Dependence of the mean nearest-neighbour distance of Zn2CdSe2S (P3m1) on pressure

Calculations with PBEsol in the unnamed code are used to find the pressure that gives Zn2CdSe2S (P3m1) a mean nearest-neighbour distance of 2.4028 Å, with a tolerance of 0.0008 Å. Runs are available at 0, 0.5, 1 and 1.5 GPa and at no intermediate or further settings.

Starting at 0 GPa, the calculated value is 2.4083 Å. So far the result is too high. From physics, pressure usually brings the atoms closer together. Accordingly, 0.5 GPa was run next, and it gave 2.4027 Å. This is within the tolerance, so the search ends after two runs.